Our task is to find the strain along the line at right angles to a shortest lattice vector under uniaxial stress at which WMoSeS3 (single layer) has a band gap of 1.82 eV, within 0.01 eV. We shall do this by running r2SCAN calculations in VASP. Only the following settings are available for the runs: -1.6, -0.8, 0, +0.8 and +1.6 %.

We begin at 0 %, which gives 1.76 eV. That is too low, and a single run cannot tell us which way to go, so we make a second run at -0.8 %. It gives 1.81 eV. The result is close enough to the target value of 1.82 eV, so no further runs are needed.